Tuning the density of Lu4MgZnPd2 (R-3m) by biaxial strain in the (0001) plane

Calculations with PBE in VASP are used to find a suitable biaxial strain in the (0001) plane for Lu4MgZnPd2 (R-3m). The target is a density of 9.650 g/cm³. The tolerance is 0.020 g/cm³. Calculations are restricted to the settings -1.2, 0, +1.2 and +2.4 %.

The starting setting is +2.4 %. The calculated value there is 9.367 g/cm³.

The current value is too low. It is known that stretching a crystal usually lowers its density. The search therefore moves to +1.2 %, which gives 9.503 g/cm³.

A straight line through the last two runs reaches the target at about −0.1 %. The nearest available setting is 0 %. The run at 0 % gives 9.637 g/cm³.

The target of 9.650 g/cm³ is reached within the tolerance. The search stops after three runs.

The table below lists all runs described above, in the order in which they were made.

| strain (%) | density (g/cm³) |
|---|---|
| 2.4 | 9.367 |
| 1.2 | 9.503 |
| 0 | 9.637 |